Search over biaxial strain in the (001) plane for the target mean nearest-neighbour distance of TaMo (Cmmm)

The question is which biaxial strain in the (001) plane gives TaMo (Cmmm) a mean nearest-neighbour distance of 2.749 Å, within 0.001 Å. It was answered by calculations with PBE in ABINIT. Calculations are available only at the following settings: -0.8, 0, +0.8 and +1.6 %.

At 0 %, the starting point, the result is 2.761 Å.

The value is above the target. With only one point the direction is not yet known, so we tried +1.6 % next and got 2.749 Å.

That meets the target within the tolerance, which ends the search after two runs.